Using PET-MAD-S 1.6 in UPET, we search for the biaxial strain in the (0001) plane that gives ZnSe (wurtzite) a volume per atom of 22.523 Å³, within a tolerance of 0.050 Å³. In this set of calculations, runs are possible at -1.5, -0.75, 0, +0.75 and +1.5 % and nowhere in between.

Starting at 0 %, we obtain 22.784 Å³. The current value is too high. From physics, stretching a crystal usually gives it more volume, so the search moves on to -1.5 %. The result is 22.301 Å³. A linear estimate from the last two points puts the target near -0.81 %, so we run at -0.75 %, the closest setting, and get 22.544 Å³. This lands close enough to 22.523 Å³, and we stop.